**Matching a wanted minimum direct gap within a set of sheets that contain molybdenum**

Target: a minimum direct gap of 1.575 eV, with a tolerance of 0.030 eV. Candidates: 10 sheets that contain molybdenum. Each is calculated in turn with LDA in Quantum ESPRESSO 7.5.

The candidates and their mean nearest-neighbour distance, as found in earlier calculations, are these:

| candidate | form | mean nearest-neighbour distance (Å) |
|---|---|---|
| Mo2SeS3 | single layer | 2.396 |
| MoTeSe | turned 180°, Se over Te | 2.574 |
| MoSe2 | parallel, Se over a hollow | 2.502 |
| MoTe2 | turned 180°, Te over Mo | 2.699 |
| WMoSe4 | single layer | 2.503 |
| MoTeS | 2 layers | 2.498 |
| WMoS4 | single layer | 2.382 |
| MoS2 | single layer | 2.398 |
| MoSeS | 2 layers | 2.422 |
| WMoTe4 | single layer | 2.700 |

For sheets that contain molybdenum, earlier results show that the minimum direct gap is mostly smaller where the mean nearest-neighbour distance is larger. We let this guide the search. Candidate one: MoS2. Result: 1.872 eV. That result is too high, so a crystal with a larger mean nearest-neighbour distance comes next: MoSe2, whose mean nearest-neighbour distance is 2.502 Å. It gives 1.557 eV. This is the crystal we were looking for, so the search ends here.